**Finding the share of Al replaced by In that gives AlN (wurtzite) the wanted band gap**

At which share of Al replaced by In does the band gap of AlN (wurtzite) reach 1.284 eV, within 0.200 eV? We answer this with PBE calculations in VASP 6.6.1. The workflow accepts only 0, 25, 50, 75 and 100 % as settings, so the answer has to come from this list.

We start at 50 % and get 0.875 eV. Since the value is too low and one point gives no direction, we add a run at 100 %, which yields 0.000 eV. Fitting a straight line to the last two runs puts the target near 27 %. We take 25 %, the closest setting, which yields 1.325 eV. The result falls within the tolerance, and we stop after three runs.